We want to find the pressure at which the volume per atom of LaLuAl2O6 (P-3m1) reaches 12.024 Å³, within 0.060 Å³. To answer this, we run calculations with PBEsol in GPAW. Only the settings 0, 5, 10, 15 and 20 GPa are open to us for calculations.

The search starts at 10 GPa, where the result is 11.726 Å³. So far the result is too low. We know that pressure lowers the volume per atom. This points to 5 GPa, which yields 12.021 Å³. The result falls within the tolerance, so no further run is needed.